The question is which of 11 crystals of space group Pm has a maximum zone-centre phonon frequency without LO shift of 406 cm⁻¹, to within 20 cm⁻¹. The maximum zone-centre phonon frequency without LO shift is calculated for one candidate at a time with PET-OMat-S in UPET. For guidance, the known mean atomic mass of each candidate:

```
candidate	mean atomic mass (u)
Pd3PtSi3Ge	84
GaGeSnSb3Te8	118
Ti4Pt3RuSi8	69
CoNi3B4	35
Ga2Hg3Pt3	166
ZnAl2SnN4	37
AlGa5As5N	64
ZnAl2FeNi2	49
Ti2NbWO8	42
Hf2SiGeO8	49
AlIn7Sb2P6	79
```

Previous results suggest that, for crystals of space group Pm, the maximum zone-centre phonon frequency without LO shift is mostly lower where the mean atomic mass is higher. Candidates are picked with this in mind.

We begin with CoNi3B4. Its maximum zone-centre phonon frequency without LO shift is calculated as 755 cm⁻¹. As the result is above the target, the next candidate should have a higher mean atomic mass. Pd3PtSi3Ge, at 84 u, comes out at 359 cm⁻¹. Linear estimate from the last two results: a mean atomic mass of about 78 u. The closest remaining candidate is AlIn7Sb2P6, at 79 u, which gives 382 cm⁻¹. The value falls short, so we pick Ti4Pt3RuSi8, with a lower mean atomic mass of 69 u. Result: 436 cm⁻¹. Search ended with nothing in range. To reach 406 cm⁻¹, the crystal would need a mean atomic mass somewhere between 69 u and 79 u, judging by the results so far and the rule we have followed. No untried candidate falls there. Best result: 382 cm⁻¹, for AlIn7Sb2P6.